# Finding the strain along [010] under uniaxial stress at which SiGe3O8 (C2) reaches a set transverse strain

Question: which strain along [010] under uniaxial stress gives SiGe3O8 (C2) a transverse strain of −0.31 %, within 0.03 %? It is answered by runs with PET-OMAD-S in UPET. Only the following settings are available: -2, -1, +1 and +2 %.

At −2 %, the first run gives 0.36 %.

Next step: −1 %, chosen because the value is too high and a crystal that is stretched in one direction usually shrinks across it. This run gives 0.18 %.

By a linear estimate from the last two runs, the target lies near +1.7 %. The closest setting available, +2 %, gives −0.32 %.

The search therefore ends here, after three runs, with a result close enough to −0.31 %.